Goal: which of 8 films with (100) faces has an ionisation energy of 8.6 eV, within 0.2 eV? Ionisation energy calculated one candidate at a time, with HSE03 in the unnamed plane-wave code. Structures were relaxed beforehand with a different method, PBEsol. Each candidate already has a calculated band gap. The values are below.

```
candidate             crystal structure                     film  band gap (eV)
ZrTiO4(100)                      Pmn2_1                    3.9 Å           5.66
KLaTi2O6(100)                     I-42m                   10.9 Å           3.67
YNbO4(100)                         P2_1                    5.1 Å           3.92
TiO2(100)                      P4_2/mnm                    9.2 Å           3.78
HfO2(100)                      P4_2/nmc                    5.4 Å           3.69
MnCoF4(100)                           –   10 Å, F at the surface           2.19
Li10V3Al5Co2O20(100)                  –  10 Å, Co at the surface           0.38
Li2VAlO4(100)                         –   10 Å, V at the surface           2.65
```

Among films with (100) faces, earlier results link a larger band gap to a higher ionisation energy in most cases. The choice follows this.

1. First calculation, KLaTi2O6(100): 7.0 eV.
2. Too low a result points to a larger band gap, and ZrTiO4(100), at 5.66 eV, is calculated next, yielding 8.5 eV.

The crystal we looked for is found. The search ends.